Using VASP with r2SCAN, we locate the pressure at which BeAl (WC type) reaches a mean nearest-neighbour distance of 2.5027 Å to within 0.0030 Å. The available settings are limited to 0, 2, 4, 6 and 8 GPa.

At 8 GPa, the first calculation yields 2.4889 Å.

So far the result is too low. From physics, pressure usually brings the atoms closer together. This points to 4 GPa, and the run gives 2.5166 Å.

A linear estimate from the last two runs places the target near 6.0 GPa. We run the closest available setting, 6 GPa, and obtain 2.5022 Å.

The search therefore ends after three runs, since the result falls within the tolerance.